# Finding the pressure that gives Ba2TaAlSe6 (P4/mmm) a chosen mean nearest-neighbour distance

Using PBE in GPAW 26.7.0, we search for the pressure at which the mean nearest-neighbour distance of Ba2TaAlSe6 (P4/mmm) comes to 2.7124 Å, allowing a deviation of 0.0020 Å. Our calculations admit no settings other than 0, 1, 2 and 3 GPa.

We begin at 3 GPa and obtain 2.7019 Å. The value so far is too low. Since pressure usually brings the atoms closer together, the next run moves to 2 GPa, which gives 2.7123 Å. The value falls within the tolerance, which concludes the search.